**Pressure as a handle on the transverse speed of sound of CdSe (wurtzite)**

The question is at which pressure the transverse speed of sound of CdSe (wurtzite) reaches 1.62 km/s, within 0.02 km/s. I answered it with PBEsol calculations in VASP. Runs are limited to 0, 2, 4 and 6 GPa, and no other settings are available.

Starting at 4 GPa, the result is 1.39 km/s.

The value is below the target, but a single run doesn't show the direction. A second run at 0 GPa gives 1.62 km/s.

This one is inside the tolerance, which ends the search.